# Finding the biaxial strain in the (100) plane that gives BaSrHf2O6 (P4/mmm) a chosen mean nearest-neighbour distance

What biaxial strain in the (100) plane gives BaSrHf2O6 (P4/mmm) a mean nearest-neighbour distance of 2.2103 Å, within 0.0010 Å? PBEsol calculations in VASP provide the answer. Calculations are available only at -1, 0, +1 and +2 %.

The first run, at 0 %, gives 2.2241 Å. -1 % comes next and gives 2.2098 Å. It was chosen because the value so far is too high and stretching a crystal usually moves its atoms apart. The result is within the tolerance, and no further run is needed.